Here the question is which of 10 crystals that contain silicon has a mean nearest-neighbour distance of 2.40 Å, within 0.04 Å. To answer it, I calculate the mean nearest-neighbour distance with SevenNet-l3i5 in SevenNet 0.13.0, one crystal at a time.

The mean atomic mass of each candidate is already known and is listed below.

| candidate | structure | mean atomic mass (u) |
|---|---|---|
| ZrSi2O6 | C2 | 27.0 |
| SiGeO4 | P2_1 | 27.5 |
| Nb2CoNiSi2 | R-3m | 59.9 |
| Ti3NbSi8 | C222 | 38.4 |
| Si3Ge2SnN8 | C2 | 32.9 |
| Ba3LaSi8 | Cmmm | 64.6 |
| Si3SnO8 | Cmmm | 27.6 |
| CoNi2Si | Heusler | 51.1 |
| SiTeO4 | Cmmm | 36.6 |
| ZrTiSi2N4O2 | P1 | 28.3 |

Among crystals that contain silicon, a higher mean atomic mass mostly goes with a larger mean nearest-neighbour distance, as earlier results show. This tells me which candidate to try. I begin the search with Si3SnO8 and obtain a mean nearest-neighbour distance of 1.82 Å. Since the value is too low, I choose a crystal with a higher mean atomic mass, namely CoNi2Si at 51.1 u. Its result is 2.39 Å. With this crystal I have found the one with 2.40 Å, after two runs in all.